## Strain along [1-100] under uniaxial stress and the density of AlGa3InSb5 (R3m)

Target: a density of 5.19 g/cm³ ± 0.01 g/cm³ for AlGa3InSb5 (R3m). Setting varied: strain along [1-100] under uniaxial stress. Method: r2SCAN in VASP. Runs are available only at -1.5, 0, +1.5 and +3 %.

At 0 %, the starting point, the result is 5.27 g/cm³. The current value is too high, and stretching a crystal usually lowers its density. This points to +1.5 % as the next setting. It gives 5.23 g/cm³. From the last two runs, a straight line places the target at roughly +3.0 %, so the nearest available setting, +3 %, is run next and gives 5.19 g/cm³. This meets the target of 5.19 g/cm³ within the allowed deviation. No further runs are needed.